Here is a search problem. Which of these 10 gallium-doped crystals that contain sulfur has a substitution energy of 0.99 eV to within 0.06 eV? We answer it with GPAW at the PBE level, one candidate after another. Earlier calculations give the change in volume per atom for each candidate, as listed here.

| candidate | crystal structure | defect | change in volume (%) |
|---|---|---|---|
| ZnCd3Se2S2 | Pm | Ga-doped, cell of 32 atoms | -0.12 |
| ZnCdSeS | R3m | Ga-doped, cell of 28 atoms | 1.58 |
| Cu2ZnSnS4 | I-4 | Ga-doped, cell of 32 atoms | -1.59 |
| AlCuS2 | I-42d | Ga-doped, cell of 32 atoms | 0.36 |
| Zn2SeS | P6_3mc | Ga-doped, cell of 32 atoms | 1.49 |
| Li2AlInS4 | I-4 | Ga-doped, cell of 32 atoms | -1.48 |
| Cd3Se2S | P-3m1 | Ga-doped, cell of 24 atoms | -0.98 |
| Zn6SeS5 | P3m1 | Ga-doped, cell of 36 atoms | 1.31 |
| Cd3SeS2 | P3m1 | Ga-doped, cell of 36 atoms | -0.15 |
| Ti2CuS4 | spinel | Ga-doped, cell of 28 atoms | 1.20 |

This trend holds for gallium-doped crystals that contain sulfur in earlier results: a larger change in volume per atom mostly comes with a higher substitution energy. It helps us decide which candidate to try.

We start with Ga-doped ZnCd3Se2S2, which gives 0.79 eV.

Being below the target, the result points to a larger change in volume per atom. For Ga-doped AlCuS2 (change in volume per atom 0.36 %), the calculation gave 0.95 eV.

So this crystal is the one we were looking for.